The uniaxial stress of Na2PF (P3) is to be brought to 0.3 GPa, within 0.1 GPa, by choosing the strain along [0001] under uniaxial stress. Calculations use PBEsol in VASP. Only the settings -1.5, -0.75, +0.75 and +1.5 % are available for calculation.

At -0.75 %, the first run yields -0.3 GPa.

The last result was too low. The relevant physical fact is that more stretching needs more tensile stress. Accordingly, +0.75 % was chosen next. This run gave 0.3 GPa. This is within the tolerance. The search is complete.